### Searching among crystals of space group I-42m for a chosen effective electron mass

Which of 9 crystals of space group I-42m has an effective electron mass of 0.248 mₑ, within 0.005 mₑ? To answer this, the effective electron mass of one candidate after another is calculated with HSE06 in VASP 6.6.1. Earlier calculations provide the minimum direct gap for every candidate. These values are collected in the following table.

| candidate | minimum direct gap (eV) |
|---|---|
| Mg2AlCuS4 | 3.5 |
| TiCu2HgS4 | 1.5 |
| Cu2AgPSe4 | 1.4 |
| NaAlCd2Te4 | 2.0 |
| GaCd2AgS4 | 2.1 |
| AlCd2AuTe4 | 1.3 |
| AlCd2AgTe4 | 1.8 |
| CdCu2SiTe4 | 1.3 |
| AlCd2CuTe4 | 1.8 |

Earlier results for crystals of space group I-42m show that those with a larger minimum direct gap mostly have a larger effective electron mass. This trend guides the choice of the next candidate. The first calculation, for Cu2AgPSe4, yields an effective electron mass of 0.144 mₑ. To raise the value toward the target, we move to a larger minimum direct gap with AlCd2AgTe4, whose minimum direct gap is 1.8 eV. Its result is 0.120 mₑ. The result for AlCd2AgTe4 moved away from the target, contrary to the rule of thumb, so the minimum direct gap is evidently not all that counts. The search continues. Since the last result is too low, GaCd2AgS4 is chosen next for its larger minimum direct gap of 2.1 eV. The calculation gives 0.178 mₑ. As the result falls short of the target, we turn to a crystal with a larger minimum direct gap, namely Mg2AlCuS4 (3.5 eV), which yields 0.248 mₑ. Its result matches the target of 0.248 mₑ within the tolerance, so the search stops after four runs with this crystal.